Target: a density of 5.603 g/cm³ for ZnCd2Se3 (P3m1), within 0.008 g/cm³. Variable: biaxial strain in the (11-20) plane. Method: PET-OMAD-S in UPET 0.3.1. The available settings are limited to -1.5, -0.75, 0, +0.75 and +1.5 %.

Starting at 0 %, the calculation gives 5.571 g/cm³. The last result was too low. Given that stretching a crystal usually lowers its density, −0.75 % is chosen next. It yields 5.607 g/cm³. This is within tolerance. The search ends.